## Zn3Pd3GeSn (Pm) and biaxial strain in the (001) plane: a step-by-step search for a wanted volume per atom

The task is to find the biaxial strain in the (001) plane at which Zn3Pd3GeSn (Pm) has a volume per atom of 15.374 Å³, give or take 0.020 Å³. We use PBEsol in VASP 6.6.1 and try one setting after another. Only 0, +1.2, +2.4 and +3.6 % are available as settings for the runs, and any answer must be chosen from among them.

We begin with a first run at 0 %, which gives 15.267 Å³.

With a value that is too low, we can use what physics tells us to pick the next setting. In this case stretching a crystal usually gives it more volume, which points toward +2.4 %, and that setting gives 15.505 Å³.

If we draw a straight line through the two most recent results, it meets the target near +1.1 %. We therefore run at +1.2 %, the closest available setting, and get 15.375 Å³.

The result lies within the tolerance, which means the search is finished. Reaching 15.374 Å³ took three runs.